# Search among crystals of three elements for a specified band gap

The aim was to find which of 13 crystals of three elements has a band gap of 2.518 eV to within 0.100 eV. Candidates were calculated one after another with VASP 6.6.1 at the r2SCANh level. The structures used here were obtained from a preceding relaxation with r2SCAN.

The mean atomic mass of each candidate, which is already known, is listed in the following table.

| candidate | structure | mean atomic mass (u) |
|---|---|---|
| NaSrAs | half-Heusler | 61.8 |
| NbVO5 | Cc | 32.0 |
| ScNiSb | half-Heusler | 75.1 |
| Cd2SeS | P3m1 | 84.0 |
| HfWO5 | Pm | 63.2 |
| In2SeS2 | Imm2 | 74.5 |
| BeTeO4 | I-4 | 33.4 |
| BeSeO4 | I-4 | 25.3 |
| Hf3TiO8 | P2/m | 59.3 |
| AgPO3 | R-3 | 37.4 |
| TlBiSe2 | I4/mcm | 142.8 |
| YNiSb | half-Heusler | 89.8 |
| Rb2SnCl6 | Fm-3m | 55.8 |

For crystals of three elements, earlier results indicate that the band gap is mostly smaller when the mean atomic mass is higher. This relation was applied in selecting the candidates.

1. A value of 0.691 eV was obtained for the first candidate, YNiSb.
2. The result lay below the target. Accordingly, a candidate with a lower mean atomic mass was selected, namely Rb2SnCl6 (55.8 u), which gave 3.814 eV.
3. According to a linear estimate, the target corresponded to a mean atomic mass of about 69.9 u. The next candidate was In2SeS2 (74.5 u), which gave 1.221 eV.
4. A straight line through the last two results put the target at a mean atomic mass of about 65.1 u. Of the candidates left, HfWO5 came nearest, at 63.2 u, and gave 2.568 eV.

Agreement within the tolerance was thereby obtained, and the search among the crystals was ended after four runs.